The question addressed here was at which biaxial strain in the (001) plane the volume per atom of Si2Ge (C2/m) would equal 20.935 Å³ to within 0.090 Å³. It was answered with PBEsol calculations in GPAW 26.7.0. The grid of settings comprised -3, -1.5, 0, +1.5 and +3 % only.

The search began at +1.5 %, where the value was 21.416 Å³. The value obtained so far was too high. Since stretching a crystal usually gives it more volume, the next run used −1.5 %, which gave 20.564 Å³. From the last two points, a linear estimate put the target at roughly −0.2 %. The closest setting, 0 %, was used next and gave 20.987 Å³. The value was within the tolerance, and the search was complete after three runs.